For LaTe (rock salt), which biaxial strain in the (111) plane brings the density to 6.942 g/cm³, within 0.008 g/cm³? We calculate it with PBEsol, using the unnamed plane-wave code. The available runs are at -4.5, -3, -1.5 and 0 % only.

At 0 % the result is 6.781 g/cm³. The value so far is too low. Since stretching a crystal usually lowers its density, the next setting to try is -3 %, and it gives 6.880 g/cm³.

A straight line through the last two runs reaches the target at about -4.9 %. The nearest available setting is -4.5 %, and it gives 6.943 g/cm³. This is close enough to 6.942 g/cm³, within the tolerance. The search ends after three runs.